## A crystal with the target maximum zone-centre phonon frequency without LO shift among crystals that contain aluminium

Among 8 crystals that contain aluminium, I searched for one with a maximum zone-centre phonon frequency without LO shift of 321 cm⁻¹, to within 6 cm⁻¹, calculating candidates one by one with r2SCAN+D3(BJ) in VASP.

The volume per atom of each candidate is known from earlier calculations:

| candidate | structure | volume per atom (Å³) |
|---|---|---|
| Al2SeS | R3m | 23.210 |
| Al3InSb2As2 | Amm2 | 26.999 |
| AlSb | zinc blende | 29.135 |
| AlAs | zinc blende | 22.565 |
| Al3BSb2As2 | Amm2 | 23.105 |
| AlSe | C2/m | 26.197 |
| Al2TeSe | P-6m2 | 28.013 |
| InAlSb2 | P-4m2 | 31.732 |

In earlier results for crystals that contain aluminium, the volume per atom and the maximum zone-centre phonon frequency without LO shift mostly move in opposite directions, with a larger volume per atom usually meaning a lower maximum zone-centre phonon frequency without LO shift. This guides my choice. The first run, on Al3BSb2As2, gives 504 cm⁻¹. The result is too high. Next is InAlSb2, whose volume per atom is larger at 31.732 Å³, and it gives 317 cm⁻¹. This is the crystal I was looking for.